# Finding the strain along [0001] under uniaxial stress that gives InN (wurtzite) the maximum zone-centre phonon frequency without LO shift we want

I searched for the strain along [0001] under uniaxial stress at which the maximum zone-centre phonon frequency without LO shift of InN (wurtzite) is 541.8 cm⁻¹, give or take 0.6 cm⁻¹, using vdW-DF-cx in SIESTA 5.4.2. For the setting itself, the options are limited to -1.5, 0, +1.5 and +3 %.

The first run, at 0 %, gave 538.4 cm⁻¹. The value was below the target, so I added a run at +3 % to see the direction. That gave 529.4 cm⁻¹. Going by a straight line through the last two points, about -1.1 % should hit the target. The nearest setting, -1.5 %, gave 541.7 cm⁻¹. With that, the target of 541.8 cm⁻¹ is met within the tolerance, and the search is done.